The aim here is to find, among 11 crystals that contain cadmium, one with a mean nearest-neighbour distance of 2.8673 Å to within 0.0200 Å. Each candidate is calculated in turn using PBEsol in VASP. Each candidate's mean atomic mass is known in advance, as the following table shows.

```
candidate       structure  mean atomic mass (u)
MgZn4CdTe6             C2                  97.0
LiCdPd2           Heusler                  83.0
MgCdSn2O6          Pmn2_1                  47.0
CdSn2Pb3Te3Se3       Amm2                 132.6
Mg3CdTe2Se2            Pm                  74.8
LuY2Cd3             P-3m1                 115.0
Na2CdSnSe3S            Cm                  68.3
Zn2Cd4Se3S3          P3m1                  76.1
Ba4SrCdO6            Pmmm                  70.4
Ga3Cd5               Pmmm                  96.4
ZnCd2Hg2Se5          Imm2                 108.6
```

Looking at earlier results for crystals that contain cadmium, a higher mean atomic mass usually comes with a larger mean nearest-neighbour distance. The search makes use of this.

1. The search opens with LuY2Cd3, and its mean nearest-neighbour distance is 3.1529 Å.
2. The last result is too high, which points to a crystal with a lower mean atomic mass. For Ga3Cd5, with 96.4 u, we get 2.9812 Å.
3. A linear estimate through the two most recent results gives a mean atomic mass of about 84.1 u. Of the candidates still available, LiCdPd2 lies nearest at 83.0 u, and its result is 2.6992 Å.

No untried candidate has a mean atomic mass between 83.0 u and 96.4 u, which is where the results so far and the search rule place the wanted crystal. The search therefore ends here without a hit, with Ga3Cd5 closest at 2.9812 Å.